### Looking for the right density among crystals that contain titanium

We're looking among 12 crystals that contain titanium for one with a density of 2.79 g/cm³, to within 0.20 g/cm³. We work through them one by one, using PBE in the unnamed code. We already have the mean atomic mass for every candidate, listed below.

| candidate | structure | mean atomic mass (u) |
|---|---|---|
| Ti3W | Cu3Au type | 82 |
| Ti2C5 | P4mm | 22 |
| TiAl3 | P1 | 32 |
| TiO2 | P4_2/nmc | 27 |
| HfTiTaWN4 | P1 | 81 |
| TiSn2Te3 | P6/mmm | 111 |
| SrTiO3 | cubic perovskite | 37 |
| TiH5 | P1 | 9 |
| Ti5C | P6/mmm | 42 |
| Sr3Ti2O3 | P-62m | 51 |
| Ti4Se | Pm-3m | 54 |
| TiSn3O8 | P-4m2 | 44 |

So to pick the next candidate, we lean on what earlier results show for crystals that contain titanium: those with a higher mean atomic mass mostly have a higher density.

1. We begin with TiSn3O8 and get a density of 5.41 g/cm³.
2. Too high. Next is Ti2C5, whose mean atomic mass is lower at 22 u, and it gives 2.91 g/cm³.

This one meets the target of 2.79 g/cm³ within the tolerance, which makes it the crystal we were after.